The aim was to find which of 8 films with (001) faces that contain sulfur has a surface energy of 1.27 J/m², within 0.04 J/m². Candidates were calculated one after another using PBE in CP2K 2026.2.

For each candidate, the mean nearest-neighbour distance has been calculated previously. The values are collected below.

```
candidate       crystal structure    film  mean nearest-neighbour distance (Å)
Ru2Sb2TeS(001)               P2_1  12.0 Å                               2.4811
NiS2(001)                    Pa-3   5.5 Å                               2.1821
Co2SbAsS2(001)               P2_1   5.7 Å                               2.2651
CoMo2S4(001)                 C2/m  16.1 Å                               2.2923
NiS(001)                rock salt  14.0 Å                               2.2328
PtSnS(001)                  P2_13   9.2 Å                               2.4359
Pb3Se2S(001)                 Immm   6.5 Å                               2.9777
NbPS(001)                    Immm  17.8 Å                               2.4703
```

Earlier results for films with (001) faces that contain sulfur show that those with a larger mean nearest-neighbour distance mostly have a higher surface energy. This trend guides the choice of candidates. The first candidate was PtSnS(001), with a surface energy of 0.87 J/m². Since the value was below the target, we chose a crystal with a larger mean nearest-neighbour distance. The choice was Ru2Sb2TeS(001), at 2.4811 Å, which gave 1.36 J/m². The last result exceeded the target. We therefore moved to a smaller mean nearest-neighbour distance and calculated NbPS(001) (2.4703 Å), obtaining 1.25 J/m². It is therefore the crystal that was looked for. The search required three runs.